At which biaxial strain in the (0001) plane does the volume per atom of LaLuSc2O6 (P-3m1) reach 14.209 Å³, within 0.010 Å³? Calculations with r2SCAN in VASP are used to find out. No setting other than -0.5, 0, +0.5 and +1 % is available for a run.

Starting at +1 %, the calculation returns 14.272 Å³. The current result is too high, and stretching a crystal usually gives it more volume. This points to +0.5 % as the next setting. The run there gives 14.206 Å³. The search ends here, after two runs. The result is within the tolerance. Exactly 14.209 Å³ would correspond, by interpolation, to about +0.523 %.